To find a crystal among 11 crystals that contain calcium with an elastic constant C33 of 74.22 GPa (within 7.00 GPa), I calculated candidates one at a time using PBE in VASP. For each candidate, the volume per atom is available from earlier calculations:

| candidate | structure | volume per atom (Å³) |
|---|---|---|
| CaAl2 | P6/mmm | 22.79 |
| Ba2CaMoO6 | I4/m | 15.09 |
| CaTiSeO2 | P4/mmm | 16.16 |
| Ca6AsPCl6 | P4/mmm | 27.13 |
| K2Ca2AsP | P4mm | 32.88 |
| CaCd2P2 | P-3m1 | 22.79 |
| CaCuO2 | P4/mmm | 12.10 |
| Ca2NCl | P-3m1 | 19.59 |
| SrCaSn2O6 | P4/mmm | 13.67 |
| CaAs2O6 | P-31m | 12.01 |
| CaSnO3 | R-3 | 13.87 |

Going by earlier results for crystals that contain calcium, those with a larger volume per atom mostly have a lower elastic constant C33. This guides which one to try.

For CaCd2P2, the first candidate, the calculation gives 89.59 GPa.

Too high. Moving to a larger volume per atom, the next candidate is Ca6AsPCl6 at 27.13 Å³, giving 89.27 GPa.

Since the result is above the target, I picked K2Ca2AsP, with a larger volume per atom of 32.88 Å³, and got 38.44 GPa.

So the search ends without a match. Going by the results so far and the rule that guided the search, the crystal we want should have a volume per atom between 27.13 Å³ and 32.88 Å³, but none of the untried candidates lies in that window. The closest I got was Ca6AsPCl6, at 89.27 GPa.